**Biaxial strain in its plane required for a target film height in MgCdCl4 (single layer)**

The question is which biaxial strain in its plane brings the film height of MgCdCl4 (single layer) to 2.886 Å, with a tolerance of 0.006 Å. It is answered with RPBE calculations in SIESTA. Results can be obtained for 0, +0.8, +1.6 and +3.2 %, and for no setting in between or beyond.

The first run, at +0.8 %, gives 2.859 Å.

Since the result is too low and the direction of change is unknown from one point, a run at +1.6 % is added. It yields 2.829 Å.

From a straight line through the two latest points, the target lies at about +0.08 %. At 0 %, the nearest setting, the result is 2.890 Å.

The result lies close enough to the target of 2.886 Å, so no further run is needed.